**A beginner's guide to choosing among films with (001) faces by ionisation energy**

Here we search 14 films with (001) faces for one with an ionisation energy of 7.0 eV, with a tolerance of 0.1 eV. Each step is a PBEsol calculation in VASP for a single candidate.

Earlier calculations give the mean nearest-neighbour distance for every candidate, as shown in the following table.

```
candidate     crystal structure    film  mean nearest-neighbour distance (Å)
ScInO3(001)                C2/m  19.7 Å                               2.0693
NaIO4(001)               I4_1/a   8.8 Å                               1.9021
AgCl(001)             rock salt  13.6 Å                               2.6983
TaNO(001)                P2_1/c  10.2 Å                               1.9691
MgSnO3(001)                C2/m   6.0 Å                               1.9783
RbCl(001)             rock salt   6.5 Å                               3.2211
RuSe2(001)                 Pa-3  11.9 Å                               2.4050
GeO2(001)                rutile   5.8 Å                               1.7990
SiGeN2O(001)               P2_1   4.8 Å                               1.7046
LiSbS2(001)                C2/c   5.5 Å                               2.4352
La2SO6(001)                C2/c   4.0 Å                               1.8059
MgSe(001)             rock salt  13.6 Å                               2.6774
ZnSnO3(001)                C2/m   7.5 Å                               1.9534
PtSb2(001)                 Pa-3  12.9 Å                               2.6263
```

A useful pattern from earlier results: among films with (001) faces, a larger mean nearest-neighbour distance mostly comes with a lower ionisation energy. We will use this as a guide.

Our first calculation is for ScInO3(001), with a result of 6.5 eV. To bring the value up toward the target, we try NaIO4(001), with a smaller mean nearest-neighbour distance of 1.9021 Å. The result is 8.2 eV. A linear estimate from the last two results suggests a mean nearest-neighbour distance of about 2.0201 Å. Among the crystals still left, MgSnO3(001) is nearest, at 1.9783 Å. Its result is 6.9 eV. This lies within the tolerance, so the search ends with this crystal.